Which biaxial strain in the (110) plane gives Ba2ZrTiO6 (P4mm) the wanted mean nearest-neighbour distance

Target: a mean nearest-neighbour distance of 2.126 Å, within 0.001 Å, for Ba2ZrTiO6 (P4mm). Setting varied: biaxial strain in the (110) plane. Method: PBEsol in the unnamed plane-wave code. Only the settings -3, -2, -1 and 0 % can be computed.

Starting at 0 %, the value is 2.130 Å. It is known that stretching a crystal usually moves its atoms apart. The value so far is too high, so the search continues with -1 %, which yields 2.124 Å. The settings -1 % and 0 % are neighbours, and the target of 2.126 Å falls between their results. Neither is within tolerance. The best available is -1 %, with 2.124 Å. Interpolation between the two suggests about -0.7 %.